### A search over biaxial strain in the (11-20) plane for a chosen band gap of Zn2SiSnO6 (R3)

The aim was to find the biaxial strain in the (11-20) plane at which the band gap of Zn2SiSnO6 (R3) reached 1.519 eV, within 0.030 eV. This was done with PBEsol calculations in the unnamed plane-wave code. Only the settings 0, +1.2, +2.4 and +3.6 % were available for the runs.

A first run was made at 0 % and gave 2.068 eV. Since the first run was at the limit of the range and gave too high a value, every remaining candidate lay on one side of it. The following run used +2.4 % and returned 1.720 eV. Drawing a straight line through the last two results placed the target near +3.8 %. The closest setting available was +3.6 %, and it gave 1.532 eV. This was within the tolerance, and the search ended there.